Using PBEsol in the unnamed plane-wave code, we calculate the transverse speed of sound of 13 crystals that contain zirconium one after the other until one reaches 4.63 km/s within 0.09 km/s. Earlier calculations give the volume per atom of each candidate, as the following table lists.

<table>
<tr><th>candidate</th><th>structure</th><th>volume per atom (Å³)</th></tr>
<tr><td>Zr4AsN3</td><td>Pm-3m</td><td>14.0</td></tr>
<tr><td>ZrCo6Si6</td><td>P6/mmm</td><td>11.7</td></tr>
<tr><td>ZrVN</td><td>P4/nmm</td><td>12.5</td></tr>
<tr><td>ZrAg</td><td>R-3m</td><td>19.2</td></tr>
<tr><td>ZrHfTi2Si8</td><td>Amm2</td><td>15.0</td></tr>
<tr><td>ZrTiNi2Ge2</td><td>P-4m2</td><td>15.5</td></tr>
<tr><td>ZrTiVN3</td><td>Imm2</td><td>9.9</td></tr>
<tr><td>ZrNb2CN2</td><td>Imm2</td><td>11.2</td></tr>
<tr><td>ZrMoSi2</td><td>R-3m</td><td>17.0</td></tr>
<tr><td>Zr2HfCN2</td><td>P-3m1</td><td>12.0</td></tr>
<tr><td>Zr4Ti4CuAg3</td><td>I4mm</td><td>18.1</td></tr>
<tr><td>ZrNbRuC</td><td>P-6m2</td><td>14.3</td></tr>
<tr><td>ZrHfN2</td><td>P4/mmm</td><td>11.6</td></tr>
</table>

The choice of the next candidate follows a trend seen in earlier results for crystals that contain zirconium: a larger volume per atom mostly comes with a lower transverse speed of sound. The first candidate is Zr4Ti4CuAg3, and its transverse speed of sound comes out as 2.43 km/s. We are below the target and move to ZrCo6Si6, whose volume per atom of 11.7 Å³ is smaller. This gives 4.57 km/s. The crystal therefore satisfies the condition, and the search stops here.